This search determines the share of Sn replaced by Si that gives Ge11Sn5 (Pm) a formation energy of 0.0475 eV/atom within 0.0030 eV/atom. Each run is an r2SCAN+rVV10 calculation in VASP 6.6.1. Results can be obtained for 0, 40, 60, 80 and 100 %, and for no setting in between or beyond.

A first run at 60 % yields 0.0692 eV/atom. The result lies above the target. With only one run the trend is unknown, so 0 % is tried next and gives 0.0809 eV/atom. Reversing direction, the next run is at 100 % and yields 0.0212 eV/atom. Since the results at 60 % and 100 % bracket the target, 80 % is chosen next and gives 0.0463 eV/atom. This meets the target within the tolerance. The search ends after four runs. The exact target of 0.0475 eV/atom lies at about 79.0 % when interpolated between the runs.